# Adjustment of pressure to meet a band gap specification for WMoS4 (P-6m2)

Question: at which pressure does the band gap of WMoS4 (P-6m2) reach 0.66 eV, within 0.01 eV? Calculations with LDA in Elk 10.4.9 are used to answer it. Structures used here had been relaxed beforehand with PBE+D3(BJ). Runs are available only at 0, 0.5, 1 and 1.5 GPa.

Run 1 was made at 0 GPa and gave 0.73 eV.

Too high at the extreme setting means every candidate left lies on one side of it. The next run uses 1 GPa and returns 0.66 eV. This lies within tolerance of the target of 0.66 eV, and the search ends after two runs.